The aim is to find the strain along [0001] under uniaxial stress at which the mean nearest-neighbour distance of NbPt6Mo (P-6m2) reaches 2.7412 Å, within 0.0008 Å. This is determined with optB88-vdW calculations in VASP. Runs are available at -2, -1, 0, +1 and +2 % and at no intermediate or further settings.

Starting at 0 %, the calculated value is 2.7518 Å. The first value exceeds the target. To find which way to go, +1 % is tried next, which gives 2.7465 Å.

A linear estimate based on the last two runs gives +2.0 %. This is rounded to the nearest available setting, +2 %, which gives 2.7417 Å. This is sufficiently close to the target of 2.7412 Å, so the search ends after three runs.